Search among films that contain germanium for a set ionisation energy

The task is to find an ionisation energy of 5.57 eV, within 0.10 eV, among 13 films that contain germanium. Candidates are calculated one at a time using HSE06@PBE in GPAW. The crystal structures had been relaxed with PBEsol before these calculations.

The table lists the band gap for each candidate, taken from earlier calculations.

```
candidate	crystal structure	film	band gap (eV)
Si2Ge(010)	Imma	5.8 Å, H-capped	2.01
GeSnTe2(010)	Cm	8.6 Å	0.81
Si3Ge(010)	Imm2	19.2 Å, H-capped	1.05
GeSiC2(11-20)	R3m	4.7 Å, H-capped	3.78
Ge2TeS(11-20)	R3m	6.0 Å	1.02
ZrGeTe4(110)	Cmc2_1	3.8 Å	1.82
Ge4SnTe3Se2(010)	Cm	8.2 Å	0.99
Li4SiGeO6(010)	Cm	14.2 Å	5.96
Zn2GeSn2O8(100)	C2/m	10.4 Å	3.60
Ge4Te2SeS(010)	Cm	4.0 Å	1.10
SiGeSn2O8(100)	Cmm2	9.6 Å	2.55
SiGe3(10-10)	P6_3mc	3.4 Å, H-capped	2.40
Si5Ge(100)	I-4m2	3.9 Å, H-capped	2.89
```

Earlier results for films that contain germanium show that those with a larger band gap mostly have a higher ionisation energy. This guides the choice of candidates. The first candidate is Ge4Te2SeS(010), and its ionisation energy comes out as 4.81 eV. The result falls short of the target. We move to a larger band gap and take ZrGeTe4(110) (1.82 eV), which yields 5.35 eV. A straight line through the last two results puts the target at a band gap of about 2.11 eV. Of the remaining candidates, Si2Ge(010) comes nearest (2.01 eV), and it gives 4.90 eV. The result for Si2Ge(010) moved away from the target, against the rule of thumb, so the band gap is not all that counts. The search continues. Since the value is below the target, we turn to Si5Ge(100), with a larger band gap of 2.89 eV. It returns 5.48 eV. This is within the tolerance, so this crystal is the one sought.